## Pressure required for a chosen band gap in GaCuSe2 (I-42d)

Using the unnamed code at the r2SCAN level, we searched for the pressure giving GaCuSe2 (I-42d) a band gap of 0.80 eV, within 0.01 eV. The settings open to us are limited to 0, 1, 2, 3 and 4 GPa.

A first calculation at 0 GPa yields 0.57 eV. The opening run used the end setting and fell short. Only one side of the range is left to try, so the next run uses 1 GPa, giving 0.63 eV. A straight line through the last two runs reaches the target at about 3.8 GPa. The nearest available setting is 4 GPa, which gives 0.80 eV. That is within the tolerance of the target, so the search stops here.